Among 9 crystals of space group Pm that contain nitrogen, we searched for one with a formation energy of -0.336 eV/atom to within 0.030 eV/atom. Each candidate was calculated in turn with HSE06 as implemented in the unnamed plane-wave code. Previous calculations give the volume per atom of all candidates. They are summarised in the table that follows.

| candidate | volume per atom (Å³) |
|---|---|
| Si5SnN8 | 11.27 |
| Si2Ge3SnN8 | 12.27 |
| Ta2WCN2 | 11.17 |
| Si3Ge2SnN8 | 11.94 |
| Ta2NbCN2 | 11.53 |
| SiGe4SnN8 | 12.58 |
| Ge5SnN8 | 12.97 |
| Ta2RuCN2 | 11.24 |
| Ta2VCN2 | 10.72 |

For crystals of space group Pm that contain nitrogen, earlier results indicate that the formation energy is mostly higher where the volume per atom is larger. The choice of candidates follows this trend. Ta2WCN2 was calculated first and gave a formation energy of -0.714 eV/atom. Since the value was below the target, we chose a crystal with a larger volume per atom. The choice was Si3Ge2SnN8, at 11.94 Å³, which gave -0.478 eV/atom. A linear estimate from the last two results places the target near a volume per atom of 12.40 Å³. The closest remaining candidate is Si2Ge3SnN8 (12.27 Å³), which gave -0.326 eV/atom. It is therefore the crystal that was looked for. The search required three runs.